The question is at which biaxial strain in the (001) plane the volume per atom of CoNi3 (Cu3Au type) reaches 10.43 Å³, within 0.01 Å³. I answered it with SOGGA calculations in VASP. Calculations can only be done at 0, +0.8, +1.6 and +2.4 %.

A first calculation at 0 % returns 10.29 Å³.
So far the value is too low. The next setting follows from the fact that stretching a crystal usually gives it more volume, which points to +1.6 %. Its result is 10.43 Å³.
With this result inside the tolerance, the search is complete after two runs.